Task: find the strain along [001] under uniaxial stress at which the mean nearest-neighbour distance of GaAlN2 (P4/mmm) reaches 2.049 Å within 0.003 Å, using PBE calculations in VASP 6.6.1. Only the settings -3, -2, -1 and 0 % are available for runs.

First, at 0 %, the result is 2.088 Å. So far the value is too high, and stretching a crystal usually moves its atoms apart. This points to −2 %, giving 2.048 Å. The result is close enough to 2.049 Å, so the search is complete after two runs.